## Screening crystals of space group P2_1/c that contain phosphorus for a wanted minimum direct gap

We are looking among 8 crystals of space group P2_1/c that contain phosphorus for one with a minimum direct gap of 1.59 eV, to within 0.03 eV. Each candidate is calculated separately with HSE06 in VASP. We did not relax the structures again here. They come from an earlier relaxation with r2SCAN. Each candidate's mean atomic mass is known in advance and given below.

| candidate | mean atomic mass (u) |
|---|---|
| RuP4 | 45.0 |
| IrP2 | 84.7 |
| AgP2 | 56.6 |
| CdP2 | 58.1 |
| AuP2 | 86.3 |
| ZnP2 | 42.4 |
| CuP2 | 41.8 |
| HgP2 | 87.5 |

A useful guide for crystals of space group P2_1/c that contain phosphorus: in earlier results, a higher mean atomic mass mostly came with a smaller minimum direct gap. We choose candidates with this in mind.

The first candidate is AgP2. Its minimum direct gap comes out as 1.38 eV. To bring the value up we choose a lower mean atomic mass: ZnP2 has 42.4 u and gives 1.51 eV. The result is below the target. We move to a lower mean atomic mass and pick CuP2 (41.8 u), which gives 1.59 eV. This is within the tolerance, so the search ends with this crystal after three runs.